Which of 10 crystals of three elements has a volume per atom of 22.3 Å³, within 0.7 Å³? The volume per atom is calculated with MACE-MPA-0+D3(BJ) in MACE for one candidate at a time. The following table gives the known mean atomic mass of each candidate.

```
candidate  structure  mean atomic mass (u)
AlGa3O6           Cm                    33
Ga2SeS         P-6m2                    63
Ag2IBr          P4mm                   106
ScInO3           R3c                    42
Li2GeS3       Cmc2_1                    30
CdSe4S        Pmn2_1                    77
Ge2SiN4        I-42d                    33
ZrSnS4          P2/m                    56
Ge2SnO6           C2                    40
Ca3SiS          Imma                    36
```

Since earlier results for crystals of three elements show a higher mean atomic mass mostly going with a larger volume per atom, the candidates are chosen accordingly.

The search starts with Ge2SnO6, which gives 14.8 Å³. Since the result is too low, the next candidate has a higher mean atomic mass. This is Ga2SeS, at 63 u, and it gives 23.5 Å³. By a linear estimate from the last two results, the target corresponds to a mean atomic mass of about 60 u. The closest remaining candidate, ZrSnS4 at 56 u, gives 22.4 Å³. Since this is within the tolerance of the target value, this crystal is the one that was looked for, found after three runs.